**Which of the crystals that contain nitrogen has the wanted Young's modulus**

Which of 9 crystals that contain nitrogen has a Young's modulus of 126 GPa, within 6 GPa? We calculate the Young's modulus for one candidate at a time with PBE+D3 in SIESTA 5.4.2.

Previous calculations provide the mean nearest-neighbour distance of each candidate. The table lists them.

```
candidate	mean nearest-neighbour distance (Å)
AlN (wurtzite)	1.897
B2PN (Cm)	1.622
AlIn2N3 (I-4m2)	2.055
MgSnN2 (R3m)	2.075
MgGeN2 (R3m)	1.902
GaN (wurtzite)	1.964
B2PN (Amm2)	1.574
InN (wurtzite)	2.189
Al2PN (R3m)	2.040
```

The search is guided by earlier results for crystals that contain nitrogen: where the mean nearest-neighbour distance is larger, the Young's modulus is mostly lower.

For AlN, the first candidate, the calculation gives 298 GPa. Since the value is above the target, the next choice is InN, whose mean nearest-neighbour distance is larger at 2.189 Å. The result is 127 GPa. This is the crystal the search was looking for.